**Adjustment of share of As replaced by P to set the band gap of Al2Ga2InAs5 (Cm)**

At what share of As replaced by P does the band gap of Al2Ga2InAs5 (Cm) equal 1.27 eV to within 0.05 eV? This is determined by PBE+D3 calculations in GPAW. The geometries were taken from a prior relaxation with PBE. The set of permitted settings is restricted to 0, 20, 60, 80 and 100 %.

A first calculation at 20 % returns 0.76 eV. Result below target, direction unknown. Second run at 0 %: 0.56 eV. The linear estimate based on the last two runs is 71 %. At 80 %, the nearest setting available, the result is 1.50 eV. A straight line through the two most recent runs puts the target at roughly 60 %. The next run uses 60 %, the closest possible setting, and yields 1.27 eV. This meets the target: at 60 % the value is 1.27 eV.